This part of the data set records a search for the share of Ni replaced by Pt that brings the maximum atomic spin moment of Co4Ni3Cu5 (Pmm2) to 1.827 μB, to within 0.004 μB, using calculations with PBE in VASP 6.6.1. Runs can be carried out at 0, 33.3, 66.7 and 100 % and at no other settings.

The initial run is made at 33.3 % and gives 1.780 μB. Because the value falls short of the target and the right direction cannot be told from a single run, a second run is placed at 66.7 %, with the result 1.781 μB.

Since the last change helped but did not go far enough, the next calculation is placed at 100 %, beyond the previous setting. It gives 1.829 μB. As this lies within the tolerance of the target, the search ended at this point. Between the runs, exactly 1.827 μB would correspond to about 98.6 %, as estimated by interpolation.

The following table records each of the runs described above, kept in the order in which they were made.

| share replaced (%) | max. spin moment of an atom (μB) |
|---|---|
| 33.3 | 1.780 |
| 66.7 | 1.781 |
| 100 | 1.829 |